We seek the biaxial strain in the (001) plane at which InP (zinc blende) has a volume per atom of 26.45 Å³, within 0.02 Å³. The calculations use PBE+D3 in SIESTA. We can run the calculation at -0.5, 0, +0.5 and +1 %, and at no other setting.

At 0 %, the first run yields 26.22 Å³. The value so far is too low. We know that stretching a crystal usually gives it more volume. The next setting is therefore +1 %. It gives 26.45 Å³. 26.45 Å³ is close enough to 26.45 Å³. The search ends at +1 %, after two runs.